Which of 10 films that contain tin has a surface energy of 0.546 J/m², within 0.030 J/m²? We answer this by calculating one candidate at a time with PET-OMat-S in UPET.

Earlier calculations already give the mean nearest-neighbour distance for every candidate. These values are collected in the following table.

| candidate | crystal structure | film | mean nearest-neighbour distance (Å) |
|---|---|---|---|
| GeSnN2(010) | Ima2 | 3.9 Å | 1.89 |
| MgSnAs2(110) | I-42d | 6.5 Å | 2.61 |
| CuAgSn(001) | I4/mmm | 6.3 Å | 2.73 |
| SnO2(001) | rutile | 9.6 Å | 2.03 |
| HfSnO4(110) | I4_1md | 4.8 Å | 1.99 |
| NiSnAs2(11-20) | R3m | 8.0 Å | 2.46 |
| CoAgSn2(100) | Pmn2_1 | 5.8 Å | 2.53 |
| Na2LiSn(10-10) | P6_3/mmc | 4.3 Å | 2.88 |
| GaSn2Pb2(100) | P2/c | 12.2 Å | 2.93 |
| HfSnS4(110) | Imma | 7.7 Å | 2.46 |

Among films that contain tin, a larger mean nearest-neighbour distance mostly goes with a lower surface energy, as earlier results show. We use this to choose which candidate to calculate.

We start with CuAgSn(001) and obtain a surface energy of 0.406 J/m².

That is too low, so a crystal with a smaller mean nearest-neighbour distance is next: MgSnAs2(110), with a mean nearest-neighbour distance of 2.61 Å. It gives 0.550 J/m².

Hence this crystal is the one we set out to find, and the search ends.